Calculations with PBEsol in the unnamed code are used to find the strain along [100] under uniaxial stress at which the Fermi velocity of Ti2CN (P4/mmm) comes to 6.07 ×10⁵ m/s, to within 0.01 ×10⁵ m/s. Calculations are available only at -1, 0, +1 and +2 %.

Initially, a run is made at 0 %. It returns 6.13 ×10⁵ m/s.
The value is higher than the target. To establish which way to proceed, a second calculation is performed at +2 %, which yields 6.07 ×10⁵ m/s.
With this result inside the tolerance, the search is complete after two runs.